This section determines the pressure for which ZnCdSn2O4 (Imm2) has a density of 6.51 g/cm³, with a tolerance of 0.05 g/cm³. The calculations were done with MACE at the MACE-MPA-0+D3(BJ) level. Calculations are available only at the following settings: 0, 1.5, 3 and 6 GPa.

A first calculation at 0 GPa yields 5.86 g/cm³. Pressure raises the density, and the value so far is too low. The next run accordingly uses 1.5 GPa and yields 6.23 g/cm³.

The linear estimate is 2.6 GPa. The next run is therefore at 3 GPa, and it gives 6.48 g/cm³. The result is within the tolerance, so no further runs are needed. Total: three runs.